The goal is a density of 6.30 g/cm³ for MoSi2 (I4/mmm), with a tolerance of 0.02 g/cm³, and the setting we vary is the pressure. Each run is a PBE calculation in VASP. Runs exist for 0, 3, 6 and 12 GPa. Those are the only settings we can pick from.

So first we try 6 GPa. That gives 6.37 g/cm³. The current value is too high. It is known that pressure raises the density. Following that, the next setting is 0 GPa, with a result of 6.20 g/cm³. Using a straight line through the two latest runs, we'd expect the target at about 3.5 GPa. We run the nearest setting, 3 GPa, and get 6.29 g/cm³. So the result falls within the tolerance, and the search is finished after three runs.